Films with (110) faces that contain bismuth with a prescribed surface energy

Problem: which of 9 films with (110) faces that contain bismuth has a surface energy of 0.335 J/m², within 0.030 J/m²? The surface energy is calculated with PET-OMAD-S in UPET 0.3.1, one candidate at a time. The table gives the mean nearest-neighbour distance of the candidates, taken from earlier calculations.

```
candidate     crystal structure    film  mean nearest-neighbour distance (Å)
GaBi(110)           zinc blende  11.2 Å                               2.7276
Ba2InBi(110)               Amm2   3.6 Å                               3.2336
CaBi2(110)                 Cmcm   9.1 Å                               3.1608
NaBi(110)                P4/mmm   4.9 Å                               3.2190
InIrBi(110)        half-Heusler  11.4 Å                               2.7398
LiBi(110)                P4/mmm  11.8 Å                               3.0764
ScBi(110)             rock salt   6.3 Å                               2.9184
Ti2TaBi(110)             P4/mmm   4.9 Å                               2.6836
Na3Bi(110)                Fm-3m  13.4 Å                               3.2020
```

The choice is guided by earlier results for films with (110) faces that contain bismuth: in these, a larger mean nearest-neighbour distance mostly comes with a lower surface energy. The first candidate is NaBi(110). Its surface energy comes out at 0.267 J/m². Since the value is below the target, we move to a smaller mean nearest-neighbour distance and take CaBi2(110), whose mean nearest-neighbour distance is 3.1608 Å. The result is 0.533 J/m². A line through the last two points meets the target at a mean nearest-neighbour distance of about 3.2041 Å. Na3Bi(110), with 3.2020 Å, lies closest and yields 0.354 J/m². This is the crystal that was looked for. The search took three runs.